**Going through crystals of space group I4mm that contain oxygen for one with the wanted maximum zone-centre phonon frequency without LO shift**

This search goes through 11 crystals of space group I4mm that contain oxygen looking for a maximum zone-centre phonon frequency without LO shift of 1017 cm⁻¹ (tolerance 10 cm⁻¹). Each candidate is calculated on its own, using PET-OMat-S in UPET. For a start, here is the mean nearest-neighbour distance of each candidate from earlier calculations.

\begin{tabular}{lr}
\hline
candidate & mean nearest-neighbour distance (Å) \\
\hline
WGeO5 & 1.828 \\
NaLaVO4 & 2.058 \\
VWO5 & 1.861 \\
HfWO5 & 1.895 \\
WMoO5 & 1.886 \\
ZrWO5 & 1.900 \\
SrCeAlO4 & 2.080 \\
W3MoO12 & 1.869 \\
IrWO5 & 1.877 \\
TiWO5 & 1.877 \\
Ca3VSbO7 & 2.059 \\
\hline
\end{tabular}

In earlier results for crystals of space group I4mm that contain oxygen, those with a larger mean nearest-neighbour distance mostly showed a lower maximum zone-centre phonon frequency without LO shift. So we lean on the mean nearest-neighbour distance when choosing. We started with Ca3VSbO7. Its maximum zone-centre phonon frequency without LO shift comes out at 739 cm⁻¹. That falls short. Trying a smaller mean nearest-neighbour distance with W3MoO12 (1.869 Å) gives 996 cm⁻¹. Going by a linear estimate, the target sits at a mean nearest-neighbour distance of about 1.853 Å. We ran VWO5 (1.861 Å), the closest left, and got 966 cm⁻¹. Not what the rule of thumb predicted: VWO5 is further off. Mean nearest-neighbour distance isn't everything here. On to the next. Since the value is too low, WGeO5 follows, with its smaller mean nearest-neighbour distance of 1.828 Å. The result is 1015 cm⁻¹. So this crystal is the one the search was after. Done after four runs.